### Looking through nitrogen interstitials for a target defect formation energy

Which of 11 nitrogen interstitials has a defect formation energy of 4.80 eV, within 0.30 eV? We calculate the defect formation energy with PBEsol in Quantum ESPRESSO 7.5, one candidate at a time. Earlier calculations give the maximum shift of a host atom for every candidate, as shown in the following table.

| candidate | crystal structure | defect | max. shift of a host atom (Å) |
|---|---|---|---|
| ZnCu2 | I4/mmm | N interstitial, cell of 28 atoms | 0.251 |
| Hf | hcp | N interstitial, cell of 37 atoms | 0.024 |
| Mg | fcc | N interstitial, cell of 28 atoms | 0.071 |
| Ti2N | P4_2/mnm | N interstitial, cell of 25 atoms | 0.075 |
| IrSi2 | fluorite | N interstitial, cell of 49 atoms | 0.614 |
| NbN | WC type | N interstitial, cell of 37 atoms | 0.684 |
| HfTi2CN2 | P-3m1 | N interstitial, cell of 25 atoms | 0.205 |
| Si2GeN4 | P2_1/m | N interstitial, cell of 29 atoms | 1.506 |
| Ni | fcc | N interstitial, cell of 28 atoms | 0.075 |
| Zr3N2 | R-3c | N interstitial, cell of 31 atoms | 0.113 |
| ZrC | rock salt | N interstitial, cell of 33 atoms | 0.580 |

Among nitrogen interstitials, earlier results suggest that the defect formation energy is mostly higher when the maximum shift of a host atom is larger. The search makes use of this trend. We begin with the N interstitial in IrSi2. Its defect formation energy comes out as 0.78 eV. That is too low. Moving to a larger maximum shift of a host atom, we take the N interstitial in Si2GeN4, whose maximum shift of a host atom is 1.506 Å. Its result is 4.77 eV. The search ends here, as this crystal matches what we were looking for.